To find a crystal with a band gap of 2.4 eV, within 0.1 eV, among 13 crystals of four elements, we calculate the band gap of the candidates one by one, with PBE in SIESTA.

From earlier calculations we already know the formation energy of every candidate. They are collected here.

| candidate | structure | formation energy (eV/atom) |
|---|---|---|
| Ca2HfSnO6 | P4/mmm | -2.6788 |
| MgZnRh4O8 | F-43m | -1.1349 |
| YTaPb2O6 | Amm2 | -2.3549 |
| RbKSn2O3 | R-3m | -1.4275 |
| Cu2GeP2Cl2 | Fmm2 | -0.0974 |
| Cs2AgSbCl6 | Fm-3m | -1.4908 |
| Ti3NbSi2Ge2 | Pmm2 | -0.4110 |
| ZrHfTiN3 | Imm2 | -1.9163 |
| HfTaNb4N6 | P3m1 | -1.2715 |
| LaYSc2O6 | P-6m2 | -3.5726 |
| TaV4CrO12 | Cmmm | -2.4765 |
| BaCaBi2Sb2 | Cm | -0.5585 |
| La2YScO6 | Pm | -3.5069 |

In earlier results for crystals of four elements, the formation energy and the band gap mostly move in opposite directions: a higher formation energy tends to come with a smaller band gap. This informs which candidate we take. First we calculate Cu2GeP2Cl2 and obtain 0.0 eV. We are below the target, so we move to a lower formation energy and take ZrHfTiN3 (-1.9163 eV/atom). The result is 0.0 eV. Since the value is too low, we pick a candidate with a lower formation energy. That is LaYSc2O6, at -3.5726 eV/atom, which yields 3.2 eV. If we draw a straight line through the last two results, the target falls at a formation energy of roughly -3.1585 eV/atom. The closest candidate left is La2YScO6, at -3.5069 eV/atom, which yields 3.5 eV. The result for La2YScO6 moved away from the target, against the rule of thumb, so the formation energy is not all that counts. We continue with the search. Since the value is too high, we pick a candidate with a higher formation energy. That is Ca2HfSnO6, at -2.6788 eV/atom, which yields 2.4 eV. This is the crystal we were looking for, and the search ends here.